The target is a density of 3.658 g/cm³ ± 0.007 g/cm³ for Si5GeC4 (Imm2). The biaxial strain in the (001) plane is varied and each setting is evaluated with r2SCAN in VASP. Calculations are available only at the following settings: -2.25, -1.5, -0.75 and 0 %.

At 0 %, the initial calculation yields 3.637 g/cm³. The current value is too low. Since stretching a crystal usually lowers its density, the next run uses -0.75 % and gives 3.674 g/cm³. The search ends without a match. Adjacent settings -0.75 % and 0 % bracket the target of 3.658 g/cm³, yet both results fall outside the tolerance. The nearest result is 3.674 g/cm³, from -0.75 %, and a straight line between the two reaches the target near -0.43 %.